# A target maximum zone-centre phonon frequency without LO shift among crystals that contain tellurium

Which of 15 crystals that contain tellurium has a maximum zone-centre phonon frequency without LO shift of 148 cm⁻¹, within 20 cm⁻¹? The maximum zone-centre phonon frequency without LO shift is calculated for one candidate at a time, with LDA in VASP. Earlier calculations provide the mean nearest-neighbour distance of all candidates. They are collected in the table below.

```
candidate    structure  mean nearest-neighbour distance (Å)
ZnHg3Te4         P-4m2                                 2.73
TlTe            I4/mcm                                 3.04
Li5GaTeN2       P4/mmm                                 2.07
Cd3HgTe2Se2       Pmm2                                 2.68
Cd4Te3Se         P-43m                                 2.69
Al2CdTe4           I-4                                 2.64
Rb2PdTe2          Immm                                 3.00
Zr2TeSO2          P2_1                                 2.28
Mg2GaAgTe4       I-42m                                 2.66
PbTe         rock salt                                 3.20
Rb2Te         P6_3/mmc                                 3.55
GeSnTe2             Cm                                 2.89
CsYTe2            R-3m                                 3.21
BaTe         rock salt                                 3.45
CsSc3Au2Te6       C2/m                                 2.85
```

In crystals that contain tellurium, the mean nearest-neighbour distance and the maximum zone-centre phonon frequency without LO shift mostly move in opposite directions, as earlier results show. Those with a larger mean nearest-neighbour distance thus tend to have a lower maximum zone-centre phonon frequency without LO shift. This guided the search.

The search begins with Cd3HgTe2Se2, which gives 186 cm⁻¹.

This is too high. A crystal with a larger mean nearest-neighbour distance is next. This is ZnHg3Te4, with a mean nearest-neighbour distance of 2.73 Å. It gives 177 cm⁻¹.

The result is too high. The next crystal, CsSc3Au2Te6, has a larger mean nearest-neighbour distance of 2.85 Å. It yields 245 cm⁻¹.

CsSc3Au2Te6 does not follow the rule of thumb. Its result lies further from the target. Other factors besides the mean nearest-neighbour distance play a part. The search continues. As the value was too high, I moved to TlTe, whose mean nearest-neighbour distance of 3.04 Å is larger. It gave 144 cm⁻¹.

This crystal is therefore the one sought.